For ZrTiSe4 (single layer), we look for the share of Se replaced by Te that gives a work function of 5.318 eV within 0.020 eV. The work function is calculated with LDA, using GPAW. The crystal structures were relaxed beforehand with a different method, PBE. Only the following settings can be used in a run: 0, 25, 50, 75 and 100 %.

At 100 %, the first run gives 5.166 eV. The result of the first run, made at the edge of the range of settings, was below the target. This leaves settings on one side only. Of these, 75 % is run next, with the result 5.210 eV. A linear estimate from the last two runs puts the target near 14 %. We use the closest available setting, 25 %. It gives 5.377 eV. The linear estimate from the last two runs is about 43 %. At 50 %, the nearest available setting, the result is 5.331 eV. No further runs are needed, because this value is within the tolerance. In total, the search took four runs.